This study addressed the strain along [001] under uniaxial stress required for a minimum direct gap of 4.99 eV in SiO2 (P4_2/mnm), within 0.03 eV. The minimum direct gap was calculated with PBE using the unnamed plane-wave code. Only the settings -1, 0, +1 and +2 % were available for the calculations.

We started at 0 % and obtained 5.04 eV. As the value lay above the target and its dependence on the setting was not yet known, a second point at +1 % was calculated. It gave 4.91 eV. The results for 0 % and +1 %, adjacent among the available settings, enclosed the target of 4.99 eV, but both missed the tolerance. With 5.04 eV, 0 % was the closer of the two. A linear estimate between them located the target near +0.4 %.